The question is which of 12 crystals of the CsCl type has a density of 8.87 g/cm³, within 0.20 g/cm³. The density is calculated with RPBE in the unnamed plane-wave code, one candidate at a time. The mean atomic mass is available for all candidates. The table shows it.

```
candidate,mean atomic mass (u)
LiF,12.97
YHg,144.75
HfCo,118.71
LiHg,103.77
ScAl,35.97
TiAl,37.42
AlFe,41.41
PbSe,143.09
BeNi,33.85
LiAg,57.41
AlNi,42.84
TiCo,53.40
```

Earlier results cover crystals of the CsCl type. Within this group, the density is mostly higher when the mean atomic mass is higher. This trend guides the next choice.

1. PbSe is calculated first. It gives 8.44 g/cm³.
2. The value lies below the target. So the next candidate should have a higher mean atomic mass. YHg is chosen, at 144.75 u. Its result is 8.99 g/cm³.

This is the crystal looked for. The search concludes.